## Finding a crystal with a set maximum zone-centre phonon frequency without LO shift among crystals of three elements

This search runs through 9 crystals of three elements one by one. It stops at a maximum zone-centre phonon frequency without LO shift of 736 cm⁻¹, within 20 cm⁻¹. All calculations use PET-OMat-S+D3(BJ) in UPET.

Earlier calculations give the mean nearest-neighbour distance of each candidate:

| candidate | structure | mean nearest-neighbour distance (Å) |
|---|---|---|
| In3BN4 | Cmc2_1 | 1.8550 |
| In5AsP4 | I-4 | 2.5606 |
| In2SbI | P6_3mc | 2.9226 |
| In8Se5S3 | Cm | 2.5932 |
| ZrNiSn | half-Heusler | 2.6274 |
| Cu5AgCl6 | P3m1 | 2.2908 |
| Zn2NCl | R3m | 2.0532 |
| In4B3P7 | Cm | 2.1564 |
| AlGa4P5 | R3m | 2.3568 |

Among crystals of three elements, a larger mean nearest-neighbour distance mostly goes with a lower maximum zone-centre phonon frequency without LO shift. Earlier results show this. The choice of candidate follows it. Candidate one is In8Se5S3. Result: 277 cm⁻¹. That is too low. The next candidate has a smaller mean nearest-neighbour distance: Zn2NCl, at 2.0532 Å. It gives 581 cm⁻¹. Too low. In3BN4, with a smaller mean nearest-neighbour distance of 1.8550 Å, comes next. It yields 729 cm⁻¹. This is the crystal sought. The search ends.